Which of the 13 crystals of space group I4mm reaches an effective electron mass of 0.298 mₑ, within 0.020 mₑ? To answer this, r2SCAN calculations in GPAW are run for one candidate at a time. The table below lists the band gap for each candidate, taken from earlier calculations.

```
candidate      band gap (eV)
Cs2SnBr5Cl               1.9
ZrTiGe2O6                1.9
BaSrTi2O6                2.2
HfWO5                    2.0
TiWO5                    1.1
Rb2SnI4BrCl              0.8
K2SnI4BrCl               0.8
KNa2CuO2                 2.0
Cs2SnI4BrCl              0.8
YScInN3                  1.1
Ba4Zr2HfTiO12            3.1
TaSbO5                   2.6
ZrHfPb2O6                2.6
```

The choice draws on earlier results for crystals of space group I4mm: those with a larger band gap mostly show a larger effective electron mass.

First in line is Cs2SnBr5Cl, whose effective electron mass is 0.443 mₑ. With the result too high, TiWO5 is chosen for its smaller band gap of 1.1 eV. It yields 0.414 mₑ. This is too high, so a crystal with a smaller band gap is next: Rb2SnI4BrCl, with 0.8 eV. It gives 0.310 mₑ. Here the search stops, since this crystal meets the target within the tolerance.